**Finding the share of Ag replaced by Au that gives AgHgTeI (Pmma) a desired volume per atom**

Calculations with PET-OMAD-S in UPET are used to determine the share of Ag replaced by Au at which AgHgTeI (Pmma) reaches a volume per atom of 32.94 Å³, allowing a deviation of 0.03 Å³. Calculations are available only at 0, 25, 50, 75 and 100 %, so the answer can be given only in terms of these settings.

The first setting tried is 25 %, which gives 33.24 Å³. The value lies above the target, but one run alone cannot show which way to go, and a second run at 50 % therefore follows. It gives 32.96 Å³. The result is thus within the tolerance, which concludes the search after two runs.